The aim is to find, among 13 crystals of space group R3m, a crystal whose minimum direct gap is within 0.07 eV of 2.07 eV. Each candidate is calculated in turn with PBEsol+D3 in SIESTA.

Earlier calculations give the following values of mean nearest-neighbour distance for the candidates.

| candidate | mean nearest-neighbour distance (Å) |
|---|---|
| BiSbTeSe2 | 2.9128 |
| Al4SbAsP2 | 2.4179 |
| MgZn4SeS4 | 2.3401 |
| MgGaInO4 | 1.9914 |
| In4Se3S | 2.6276 |
| GaAlAs2 | 2.4569 |
| MgZn7O8 | 1.9612 |
| CdZnS2 | 2.3643 |
| MgGaInSe4 | 2.5334 |
| Ga4Se3S | 2.4305 |
| InBiTeSe2 | 2.8504 |
| MgCdS2 | 2.4613 |
| Al4Se3S | 2.4254 |

Earlier results for crystals of space group R3m show that those with a larger mean nearest-neighbour distance mostly have a smaller minimum direct gap, which guides the choice. Al4Se3S comes first and gives 2.20 eV. This is too high, so a crystal with a larger mean nearest-neighbour distance follows: MgCdS2 (2.4613 Å), which gives 2.03 eV. The search therefore ends here, with this crystal as the one sought.